Using PET-OMat-S in UPET, the biaxial strain in the (001) plane is varied until the volume per atom of Ni4Hg3Sn3 (P2/m) lies within 0.020 Å³ of 18.546 Å³. Only the settings -1.5, -0.75, 0, +0.75 and +1.5 % were available for the runs.

With the setting at 0 %, the first result is 18.300 Å³. The value so far is too low. Since stretching a crystal usually gives it more volume, the next setting is +1.5 %, which gives 18.551 Å³. Here the target of 18.546 Å³ is met within the tolerance, after two runs in total.